The task is to find, among 10 crystals that contain indium, one whose minimum direct gap equals 0.282 eV to within 0.040 eV. Candidates are calculated one after another with PBE+D3(BJ), using the unnamed code. For each candidate, the formation energy is already known from previous calculations:

```
candidate,formation energy (eV/atom)
InS (P-6m2),-0.60
GaInSeS (R3m),-0.57
In4TeSe2S (Cm),-0.44
ScInS3 (P3m1),-1.18
GaInSe2 (P-6m2),-0.50
In4TeSeS2 (Cm),-0.47
ScInTe3 (P3m1),-0.51
ScInSe3 (P3m1),-0.92
Ga2In2TeSe3 (P3m1),-0.44
In4TeSe2S (P3m1),-0.43
```

Among crystals that contain indium, previous calculations indicate that a higher formation energy usually goes with a smaller minimum direct gap. This trend informs which candidate to examine next.

The first candidate is InS, whose minimum direct gap comes out as 0.724 eV. With the value above the target, In4TeSe2S (P3m1) is chosen for its higher formation energy of -0.43 eV/atom. Its result is 0.264 eV. With this value close to 0.282 eV, the search has found its crystal after two runs.